A target mean nearest-neighbour distance among crystals of three elements

Among 14 crystals of three elements, we look for one with a mean nearest-neighbour distance of 2.571 Å, to within 0.040 Å. Calculations use vdW-DF-cx in SIESTA 5.4.2, one candidate per run. For each candidate, the mean atomic mass is known in advance:

| candidate | mean atomic mass (u) |
|---|---|
| Ti2NbN3 (I4/mmm) | 38.4 |
| BaHfN2 (P4/nmm) | 86.0 |
| CaCdO2 (P4/mmm) | 46.1 |
| AlBN2 (P-6m2) | 16.5 |
| ZnCdP4 (F222) | 50.3 |
| Ba2PdO3 (Immm) | 71.5 |
| WSiO5 (I4mm) | 41.7 |
| CaSiF6 (Fm-3m) | 22.8 |
| NiPdGe2 (P2_1/m) | 77.6 |
| CoNiSn8 (C222) | 106.7 |
| Al3B5N8 (Pmm2) | 15.4 |
| ScVI6 (P-31m) | 107.2 |
| AlGa2N3 (I-4m2) | 34.7 |
| In3SbAs2 (P3m1) | 102.7 |

The choice is guided by earlier results for crystals of three elements, where a higher mean atomic mass mostly went along with a larger mean nearest-neighbour distance. Candidate one: AlGa2N3. Result: 1.933 Å. That's too low, so next is a crystal with a higher mean atomic mass: BaHfN2, at 86.0 u. It gives 2.224 Å. The result is below the target, which points to a crystal with a higher mean atomic mass. For ScVI6, with a mean atomic mass of 107.2 u, the value obtained is 2.788 Å. Drawing a straight line through the two latest results gives a mean atomic mass of about 99.0 u. We take In3SbAs2, at 102.7 u the closest of those left, and get 2.691 Å. The search ends here without a match. Going by the results so far and the rule that guided the search, the crystal we want should have a mean atomic mass between 86.0 u and 102.7 u, but none of the untried candidates falls in that range. The closest result came from In3SbAs2, at 2.691 Å.